Matching a target minimum direct gap within crystals of space group P4/nmm

Search among 10 crystals of space group P4/nmm for a minimum direct gap of 5.09 eV within 0.10 eV, calculating one candidate at a time with HSE06 in VASP. All structures had been relaxed with r2SCAN+rVV10 before these calculations.

Candidates and their known mean atomic mass:

| candidate | mean atomic mass (u) |
|---|---|
| PbS | 119.6 |
| SnPbF4 | 67.0 |
| PbSe | 143.1 |
| PbO | 111.6 |
| SnPbBr4 | 107.6 |
| BaO | 76.7 |
| SrO | 51.8 |
| Cd2SeS | 84.0 |
| ZnSe | 72.2 |
| AgPbBrO | 102.7 |

Among crystals of space group P4/nmm, a higher mean atomic mass has mostly gone with a smaller minimum direct gap in earlier results. The choice follows this.

1. Run 1 is PbO, with minimum direct gap at 3.26 eV.
2. That is too low, so the next candidate has a lower mean atomic mass: BaO, with 76.7 u. It gives 4.92 eV.
3. By a straight line through the last two points, the target lies near 73.1 u in mean atomic mass. ZnSe (72.2 u) is nearest and gives 2.75 eV.
4. The result for ZnSe goes the wrong way. Mean atomic mass does not decide everything. Search goes on. To bring the value up, the next pick had a lower mean atomic mass. It was SrO, whose mean atomic mass was 51.8 u, and the result was 5.03 eV.

This crystal meets the target of 5.09 eV within tolerance. Search ends.